Which of 11 crystals that contain silicon has a density of 3.82 g/cm³, within 0.30 g/cm³? The density is calculated with PBEsol in GPAW 26.7.0, one candidate at a time. The following table gives the known mean atomic mass of every candidate.

| candidate | mean atomic mass (u) |
|---|---|
| Co3W3SiGe2 (P-62m) | 100 |
| Hf4Ta5MoSi6 (P3) | 118 |
| Co2Ni2SiGe (Pm) | 56 |
| Cs2SiAsP (Ima2) | 80 |
| NbPtSi2 (Pmmm) | 86 |
| CoSi (rock salt) | 44 |
| InSi (rock salt) | 71 |
| ZrSiGeN4 (Cm) | 35 |
| Si3GeC2 (C222) | 30 |
| Si2C (Fd-3m) | 23 |
| Fe2NiMo2Si4 (P3m1) | 53 |

Within crystals that contain silicon, the density has mostly been higher where the mean atomic mass is higher, according to earlier results. This rule, limited to crystals that contain silicon, steers the choice of candidates.

We begin with ZrSiGeN4. Its density comes out as 5.44 g/cm³.

Since the result lies above the target, we turn to a crystal with a lower mean atomic mass. This is Si2C, at 23 u, and it gives 3.44 g/cm³.

A linear estimate from the last two results places the target near a mean atomic mass of 25 u. The closest remaining candidate is Si3GeC2, at 30 u. It gives 3.76 g/cm³.

That is within the tolerance of the target, and this crystal is the one we wanted.